The question is at which biaxial strain in the (10-10) plane the Fermi velocity of Ga2TeS (R-3m) reaches 8.75 ×10⁵ m/s, within 0.01 ×10⁵ m/s. Calculations with LDA in SIESTA 5.4.2 answer it. Each run must use one of the settings -1, -0.5, 0, +0.5 and +1 %.

At 0 % the result is 8.71 ×10⁵ m/s. This is too low. One run does not show which way to go. A second run at -0.5 % gives 8.74 ×10⁵ m/s. This value counts as a match for the target of 8.75 ×10⁵ m/s. The search ends here.